The task is to find the strain along [0001] under uniaxial stress at which the density of Al4NiRhRu2 (R-3m) reaches 7.536 g/cm³, within 0.006 g/cm³. Calculations with PET-OMat-S in UPET answer this. Calculations are available only at -3, -2, -1 and 0 %.

The first run is at 0 %. It gives 7.460 g/cm³. A result that is too low calls for a change of setting. The change is chosen because stretching a crystal usually lowers its density. -1 % is taken next. It yields 7.499 g/cm³. By a straight line through the last two results, the target lies at about -1.9 %. Of the available settings, -2 % is nearest. It yields 7.538 g/cm³. This value is close enough to the target. The search is complete.

For reference, the following table gives every run in the order in which it was made.

\begin{tabular}{lr}
\hline
strain (\%) & density (g/cm³) \\
\hline
0 & 7.460 \\
-1 & 7.499 \\
-2 & 7.538 \\
\hline
\end{tabular}